# Locating a prescribed density within crystals of space group Amm2

The aim is to find, among 11 crystals of space group Amm2, one with a density of 7.91 g/cm³, within 0.20 g/cm³. Candidates are calculated one after the other with PBEsol in Quantum ESPRESSO.

For each candidate, the mean atomic mass is known in advance. The table lists it.

| candidate | mean atomic mass (u) |
|---|---|
| Nb2VRu3Si3 | 69.4 |
| CaCdS2O8 | 28.7 |
| YSc6Ga3N10 | 35.4 |
| PbZrO3 | 69.3 |
| Mg3Al5 | 26.0 |
| GaIn3AsP3 | 72.8 |
| NiCuBC | 36.3 |
| VMnAlB2 | 30.9 |
| TiTaGe2 | 93.5 |
| CaTiO3 | 27.2 |
| ZrTiVSi3 | 45.7 |

The choice of the next candidate follows a trend from earlier results for crystals of space group Amm2: where the mean atomic mass is higher, the density is mostly higher as well. The first candidate is CaCdS2O8. Its density comes out as 3.84 g/cm³. Since the value is below the target, the search moves to a higher mean atomic mass. Nb2VRu3Si3, at 69.4 u, yields 8.17 g/cm³. The last two results define a straight line that reaches the target at a mean atomic mass of about 67.0 u. The next candidate, PbZrO3 (69.3 u), gives 7.96 g/cm³. The crystal meets the criterion, so no further candidate is needed. Total: three runs.